Screening crystals of two elements for a specified Debye temperature

Find, among 9 crystals of two elements, one with a Debye temperature of 141.38 K within 9.00 K. Each candidate is calculated in turn with SevenNet-0 in SevenNet. Known beforehand is the mean atomic mass of every candidate:

\begin{tabular}{lr}
\hline
candidate & mean atomic mass (u) \\
\hline
NiCu3 (Cu3Au type) & 62 \\
TiCu (C2/m) & 56 \\
CrAu3 (Cu3Au type) & 161 \\
NiSb3 (Im-3) & 106 \\
NiBi2 (C2/m) & 159 \\
Al8Co3 (C2/m) & 36 \\
Cr5W2 (C2/m) & 90 \\
NaBi (P4/mmm) & 116 \\
ScSb (rock salt) & 83 \\
\hline
\end{tabular}

Use the trend found earlier for crystals of two elements: a higher mean atomic mass mostly means a lower Debye temperature.

Calculating Cr5W2 first yields a Debye temperature of 211.81 K. Since the value is too high, NaBi follows, its mean atomic mass being higher at 116 u. It yields 117.62 K. By a straight line through the last two points, the target needs a mean atomic mass near 109 u. NiSb3, with 106 u, is closest among the rest and yields 171.83 K. After three runs, the search for 141.38 K stops without a match. The results and the search rule require a mean atomic mass between 106 u and 116 u, and none of the remaining candidates lies in that interval. The nearest value found was 117.62 K, for NaBi.